Using PBEsol in Quantum ESPRESSO, we search for the share of Li replaced by Na at which the mean nearest-neighbour distance of Li2O (antifluorite) equals 1.9807 Å, give or take 0.0200 Å. Calculations are available only at 0, 37.5, 50, 75 and 100 %, so the answer has to be one of these settings.

Starting at 100 %, we find 2.3882 Å. Starting from the end of the range gave a value that was too high. That leaves settings on one side only. With 75 % the result is 2.3154 Å. The step helped but was too small, so we continue to 50 % and find 2.2282 Å.

The last step went the right way but not far enough, so we move on to 37.5 %. It gives 2.1308 Å. A straight line through the last two runs reaches the target at about 18 %. The nearest available setting is 0 %, which gives 1.9810 Å. This lies within the tolerance, so 1.9807 Å counts as reached after five runs in total.